This report covers a search for the share of W replaced by Mo that gives W2TeSe3 (single layer) an effective hole mass of 0.452 mₑ within 0.010 mₑ, based on r2SCAN calculations in VASP 6.6.1. No settings other than 0, 25, 50, 75 and 100 % can be run.

A first run at 100 % gives a value of 0.636 mₑ. With 75 %, the next run gives 0.582 mₑ. This follows from the first run, which used the outermost setting and returned a value that was too high, so only one side of the range was left to search.

By a linear estimate the target lies at about 15 %. The nearest setting, 25 %, is run next and gives 0.480 mₑ. Fitting a straight line to the last two results puts the target near 11 %. A run at 0 %, the nearest available setting, yields 0.432 mₑ. The target of 0.452 mₑ lies between the results for 0 % and 25 %, which are neighbouring settings, but neither result falls within tolerance. The closest is 0 %, at 0.432 mₑ. Linear interpolation between the two reaches the target at about 10 %. The search ends without a matching setting.